# Screening crystals that contain tungsten by formation energy

Which of the 10 crystals that contain tungsten reaches a formation energy of −2.050 eV/atom, within 0.090 eV/atom, follows from calculations with PBEsol in VASP, run for one candidate at a time.

The following table lists the mean atomic mass of each candidate, which is already known.

```
candidate         mean atomic mass (u)
WGe2SnO8 (P2/m)                     48
WMoSi (P3m1)                       103
Co3W3SiGe2 (P-6)                   100
Rb4WS4 (P-43m)                      73
Co3Ni3W2 (Amm2)                     90
TaNbWSi6 (Fmm2)                     70
ZnAlW2 (P4/mmm)                    115
ZrWO4 (Pc)                          57
FeW3 (R-3m)                        152
W2SiGeO8 (Cmm2)                     50
```

The search relies on a trend from earlier results for crystals that contain tungsten: where the mean atomic mass is higher, the formation energy is mostly higher as well. The first result, for Rb4WS4, is −0.767 eV/atom. That is too high, so the next candidate has a lower mean atomic mass: W2SiGeO8, with a mean atomic mass of 50 u. It gives −1.993 eV/atom. This matches the target of −2.050 eV/atom, and the search ends after two runs.